Density of LaScO3 (P3m1) as a function of pressure

For LaScO3 (P3m1), which pressure gives a density of 5.57 g/cm³ within 0.01 g/cm³? Calculations with r2SCAN in GPAW 26.7.0 decide. Runs can be made only at 0, 1.5, 3 and 4.5 GPa.

The first run is at 0 GPa and gives 5.53 g/cm³. It is known that pressure raises the density. With the value too low, the search moves to 3 GPa, which gives 5.67 g/cm³.

Estimate (straight line, last two runs): 0.9 GPa. Available setting closest to it: 1.5 GPa, with 5.60 g/cm³. The available settings do not reach 5.57 g/cm³ within the tolerance. The bracketing neighbours are 0 GPa and 1.5 GPa, and the closer of the two is 1.5 GPa, with 5.60 g/cm³. Joining the two results by a straight line, the target corresponds to about 0.9 GPa.